Which of 11 crystals with the Heusler structure has a maximum atomic spin moment of 0.720 μB, to within 0.100 μB? Calculations with LDA in SIESTA, one candidate at a time, answer this. The geometries used here come from an earlier relaxation with PBEsol. The density of states near the Fermi level of each candidate is already known from earlier calculations and is listed below.

| candidate | DOS within 0.2 eV of the Fermi level (states/eV per atom) |
|---|---|
| VCo2Sn | 1.5 |
| HfCo2Sn | 0.9 |
| CrGaCo2 | 1.1 |
| MnGaCo2 | 0.6 |
| TaMn2Al | 0.8 |
| V2MnSi | 1.4 |
| ZrCo2Sn | 0.7 |
| ZrGaCo2 | 1.0 |
| MnNi2Si | 0.7 |
| Mn2AlW | 0.9 |
| MnRh2Sn | 0.6 |

Among crystals with the Heusler structure, a higher density of states near the Fermi level has mostly gone with a smaller maximum atomic spin moment in earlier results. We use this to choose the next candidate. The search begins with ZrCo2Sn, giving 0.886 μB. This is above the target, so we move to a crystal with a higher density of states near the Fermi level, namely HfCo2Sn (0.9 states/eV per atom), which gives 0.782 μB. That matches the target of 0.720 μB, and the search stops after two runs.